### Search among crystals of three elements for a target density

Calculations with PBE in VASP are run on 14 crystals of three elements, one after the other, until one has a density of 4.884 g/cm³ within 0.200 g/cm³. The table below gives the known mean atomic mass for each candidate.

| candidate | structure | mean atomic mass (u) |
|---|---|---|
| SnPb3S4 | P1 | 108.57 |
| ZrPd3Ge2 | P6/mmm | 92.62 |
| Ga2GeO2 | P4_2/mmc | 48.81 |
| ScGa2N3 | P3m1 | 37.74 |
| Ca4Si3N | P1 | 32.32 |
| TaRh3N4 | Pm-3m | 68.21 |
| Ga2Ge3O | P6/mmm | 62.22 |
| MgCd2O3 | Cmc2_1 | 49.52 |
| CaAl6C | R-3 | 26.75 |
| Ga5InP6 | Pmmm | 54.11 |
| Mg2Ge2N | P-6m2 | 41.58 |
| LiAl2O3 | R32 | 18.15 |
| Be2CdS | P-4m2 | 40.62 |
| MgBe2I6 | R-3 | 89.30 |

Among crystals of three elements, earlier results link a higher mean atomic mass to a higher density in most cases. We use this to choose.

Be2CdS is calculated first. The density is 3.899 g/cm³.

The value is below the target, so we pick a higher mean atomic mass. Ga5InP6 has 54.11 u and gives 5.008 g/cm³.

This meets the target of 4.884 g/cm³. The search ends here.